### Searching crystals that contain lead for a target elastic constant C33

The task is to find, among 12 crystals that contain lead, one with an elastic constant C33 of 65 GPa, to within 8 GPa. Each candidate is calculated separately with SevenNet-0 in SevenNet 0.13.0.

The table below lists the formation energy of each candidate, taken from earlier calculations.

```json
[
  {"candidate": "ZnPbSe2 (R-3m)", "formation energy (eV/atom)": -0.46},
  {"candidate": "Ba2TiPbO6 (P4mm)", "formation energy (eV/atom)": -2.43},
  {"candidate": "NiCu2PbS4 (I-4)", "formation energy (eV/atom)": -0.25},
  {"candidate": "Ba2ZrPbO6 (P4/mmm)", "formation energy (eV/atom)": -2.50},
  {"candidate": "Pb2SbF (P4/mmm)", "formation energy (eV/atom)": -0.77},
  {"candidate": "BaPbI2F2 (R-3m)", "formation energy (eV/atom)": -1.97},
  {"candidate": "TiTaPb2O6 (P4/mmm)", "formation energy (eV/atom)": -2.24},
  {"candidate": "Li2Ta2PbO7 (I4/mmm)", "formation energy (eV/atom)": -2.48},
  {"candidate": "CaPbS2 (R-3m)", "formation energy (eV/atom)": -1.33},
  {"candidate": "Cs2HgPbBr6 (P4/mmm)", "formation energy (eV/atom)": -1.26},
  {"candidate": "MgPbSeS (R3m)", "formation energy (eV/atom)": -0.90},
  {"candidate": "La2TiPbO6 (R-3)", "formation energy (eV/atom)": -2.85}
]
```

For crystals that contain lead, previous results suggest a simple guide: where the formation energy is higher, the elastic constant C33 is mostly lower. The candidates are picked with this in mind.

1. The first calculation, for MgPbSeS, gives an elastic constant C33 of 111 GPa.
2. Since the result lies above the target, we turn to a crystal with a higher formation energy. This is NiCu2PbS4, at −0.25 eV/atom, and it gives 63 GPa.

This crystal meets the target of 65 GPa, and the search stops after two runs.